## Finding the pressure at which KYMgN2 (P-4m2) reaches a given volume per atom

At what pressure does the volume per atom of KYMgN2 (P-4m2) reach 19.46 Å³, to within 0.08 Å³? We answer this with calculations using LDA in CP2K. We are restricted to the settings 0, 1, 2, 3 and 4 GPa, and no other runs can be performed.

The first run, at 0 GPa, gives 20.56 Å³. So far the value is too high. Since pressure lowers the volume per atom, the next setting should lie on the side that corrects this, and we therefore try 2 GPa, which gives 19.65 Å³. We are closer but not yet there, so we continue in the same direction to 3 GPa, where we find 19.26 Å³. The target of 19.46 Å³ falls between the results for 2 GPa and 3 GPa, two neighbouring settings, and neither of these results lies within the tolerance. The nearer is 2 GPa, at 19.65 Å³. If the result changed linearly between the two settings, the target would be reached at about 2.5 GPa.